Status of the search among crystals of space group R3 for a wanted band gap

My aim is a crystal among 9 crystals of space group R3 with a band gap of 0.738 eV, give or take 0.100 eV. I run PBE calculations in GPAW for one candidate after another. For the structures I used geometries previously relaxed with PBEsol. For every candidate I already have the mean atomic mass, given in this table.

| candidate | mean atomic mass (u) |
|---|---|
| HfZnGeSnO6 | 53.12 |
| Ir4SiGe3 | 126.86 |
| TaNbAg2O6 | 58.56 |
| KLiNb2O6 | 32.78 |
| ScAl2InO6 | 30.97 |
| Co4Sb3AsS4 | 67.01 |
| Pt3TeSe3S2 | 112.65 |
| MnBe3CdAu3 | 98.16 |
| FeRuBi2O6 | 67.09 |

To choose the next candidate, I relied on earlier results for crystals of space group R3: in these, a higher mean atomic mass mostly comes with a smaller band gap. First I calculated FeRuBi2O6, and the band gap is 0.000 eV. Since the result is too low, I moved to HfZnGeSnO6, whose mean atomic mass is lower at 53.12 u. The result is 1.976 eV. Drawing a straight line through the two latest results suggests a mean atomic mass of roughly 61.87 u. The closest remaining crystal is TaNbAg2O6, at 58.56 u, which yields 1.640 eV. The value is above the target. I therefore chose Co4Sb3AsS4, with its higher mean atomic mass of 67.01 u, and got 0.510 eV. After four runs, I have not found the crystal I was looking for. From the results so far and the rule behind the search, it should have a mean atomic mass between 58.56 u and 67.01 u, but none of the candidates I have not yet tried falls in that range. The closest result was that of Co4Sb3AsS4, at 0.510 eV.